We look for a crystal with a density of 6.17 g/cm³, allowing 0.20 g/cm³, among 14 crystals of space group I4/mcm. One candidate at a time is calculated with r2SCAN in the unnamed code.

The table below lists each candidate with its mean atomic mass, which is known in advance.

```
candidate  mean atomic mass (u)
Na2Zn                     37.12
ZnPbSe2                  107.63
Mn2B                      40.23
MgPbS2                    73.91
RbInTe2                  113.87
LaScO3                    46.37
VSb2                      98.15
PbS2                      90.44
Al5Pt                     55.00
Na2Li                     17.64
TlS                      118.22
CuIr2                    149.33
InS                       73.44
In2Cu                     97.73
```

For crystals of space group I4/mcm, previous results suggest a simple guide: where the mean atomic mass is higher, the density is mostly higher as well. The candidates are picked with this in mind. First calculated is In2Cu, and the result is 8.31 g/cm³. That is too high, so the next candidate has a lower mean atomic mass: MgPbS2, with 73.91 u. It gives 5.59 g/cm³. The result falls short, and the next choice is PbS2, whose mean atomic mass of 90.44 u is higher. It yields 6.30 g/cm³. That is within the tolerance of the target, and this crystal is the one we wanted.